There are 12 crystals that contain thallium to choose from. The target is a shear modulus of 36.51 GPa, with a tolerance of 1.00 GPa. The candidates are calculated one after another with SevenNet-0+D3(BJ) in SevenNet.

The next table shows one value per candidate. It is the mean nearest-neighbour distance, taken from earlier calculations.

| candidate | structure | mean nearest-neighbour distance (Å) |
|---|---|---|
| LuTlAsCl | R3m | 2.833 |
| BaTl2O2 | R-3m | 2.653 |
| Al2GaTl3TeSe5 | Cm | 2.510 |
| AlGa2Tl3TeSe5 | Cm | 2.521 |
| GaTlSeS | P3m1 | 2.529 |
| GaTlBi2O6 | P-6m2 | 2.135 |
| Ga2Tl2TeSe3 | P3m1 | 2.628 |
| ZnGaTlO4 | R3m | 2.022 |
| SrTl2O2 | R-3m | 2.566 |
| NbTlO4 | P2/c | 1.976 |
| Al3Tl3TeSe5 | Cm | 2.492 |
| BaSrTl4O4 | P2/m | 2.593 |

We use a trend to guide the search. For crystals that contain thallium, earlier results link a larger mean nearest-neighbour distance to a lower shear modulus in most cases. The first crystal to be calculated is AlGa2Tl3TeSe5. It gives 11.01 GPa. The result falls short of the target. The next crystal needs a smaller mean nearest-neighbour distance. NbTlO4 fits this with 1.976 Å. Its result is 36.47 GPa. This crystal meets the target. No further candidates need to be checked.